This workflow searches 11 films with (110) faces for a work function of 4.267 eV, accepting results within 0.030 eV. Each candidate is calculated in turn with PBE in GPAW 26.7.0.

The candidates and their mean nearest-neighbour distance, as found in earlier calculations, are as follows.

<table>
<tr><th>candidate</th><th>crystal structure</th><th>film</th><th>mean nearest-neighbour distance (Å)</th></tr>
<tr><td>MnGa(110)</td><td>P4/mmm</td><td>7.7 Å</td><td>2.63</td></tr>
<tr><td>Al2NiCu(110)</td><td>P4/mmm</td><td>8.3 Å</td><td>2.49</td></tr>
<tr><td>WMoSi4(110)</td><td>Cmme</td><td>5.9 Å</td><td>2.44</td></tr>
<tr><td>Sn(110)</td><td>I4/mmm</td><td>10.3 Å</td><td>3.20</td></tr>
<tr><td>NiSiGe(110)</td><td>half-Heusler</td><td>9.9 Å</td><td>2.38</td></tr>
<tr><td>Cu(110)</td><td>fcc</td><td>3.9 Å</td><td>2.48</td></tr>
<tr><td>LuAuSn(110)</td><td>–</td><td>7 Å, Au at the surface</td><td>2.87</td></tr>
<tr><td>LiAl(110)</td><td>Fd-3m</td><td>11.2 Å</td><td>2.73</td></tr>
<tr><td>CrS2(110)</td><td>I-42d</td><td>9.0 Å</td><td>2.14</td></tr>
<tr><td>MgIn(110)</td><td>P4/mmm</td><td>13.9 Å</td><td>3.17</td></tr>
<tr><td>Ti2AlGa(110)</td><td>Pmmm</td><td>6.9 Å</td><td>2.77</td></tr>
</table>

In earlier results for films with (110) faces, crystals whose mean nearest-neighbour distance is larger mostly have a work function that is smaller. This trend steers the search.

1. The first candidate is LuAuSn(110), with a calculated work function of 4.208 eV.
2. Too low. The next choice is Ti2AlGa(110), whose mean nearest-neighbour distance of 2.77 Å is smaller, and it yields 4.287 eV.

As this falls within the tolerance, the search ends with this crystal after two runs.